At which pressure does the volume per atom of BiClO (P4/nmm) reach 16.88 Å³, within 0.09 Å³? This is answered here by calculations with PBE+D3(BJ) in GPAW. The runs were limited to 0, 2, 4, 6 and 8 GPa, and any answer has to be chosen from among these settings.

Run one is made at 0 GPa. It gives 18.65 Å³. The value so far is too high. Since pressure lowers the volume per atom, the next setting to try is 4 GPa, which gives 17.58 Å³. Drawing a straight line through the last two points gives about 6.6 GPa for the target. The nearest setting we can use is 6 GPa. It gives 17.21 Å³. A linear estimate from the last two results puts the target near 7.8 GPa. We run the closest available setting, 8 GPa, and obtain 16.89 Å³. The value is within the tolerance, which completes the search after four runs.